We looked for the pressure that brings the density of Si3C (R3m) to 2.829 g/cm³, with a tolerance of 0.020 g/cm³, using r2SCAN in the unnamed code. The runs were limited to 0, 5, 10 and 15 GPa, so no other settings were available to us.

At 0 GPa, the result is 2.718 g/cm³.
Our current value is too low. From physics we expect that pressure raises the density. Following that, we chose 5 GPa, and it gave 2.829 g/cm³.
We stopped here, since this result is within the tolerance. In total the search took two runs.